Using PBEsol in VASP, we vary the biaxial strain in the (0001) plane for Mg2Zn2SeS3 (P3m1) until its mean nearest-neighbour distance comes to 2.380 Å, within 0.002 Å. We can run the calculations at -1.6, -0.8, 0, +0.8 and +1.6 %, and at no other settings.

Starting at 0 %, we get 2.387 Å. The value so far is too high. Since stretching a crystal usually moves its atoms apart, the next run uses −0.8 %, which gives 2.379 Å. This meets the target of 2.380 Å within the tolerance, so no further runs are needed. In total the search took two runs. Interpolation between the runs gives about −0.700 % for exactly 2.380 Å.